**Locating the strain along [0001] under uniaxial stress at which NiO (R-3m) reaches a target mean nearest-neighbour distance**

The aim is to find the strain along [0001] under uniaxial stress that brings the mean nearest-neighbour distance of NiO (R-3m) to 2.0893 Å, within 0.0006 Å. We answer this with rigid-ion Morse in LAMMPS 22 Jul 2025. The available settings are limited to -1.6, -0.8, 0, +0.8 and +1.6 %.

The search begins at 0 %, which gives 2.0948 Å. We know that stretching a crystal usually moves its atoms apart. As the present value is too high, the search continues with -1.6 % and obtains 2.0896 Å. This meets the target: at -1.6 %, the value is 2.0896 Å, after two runs in total.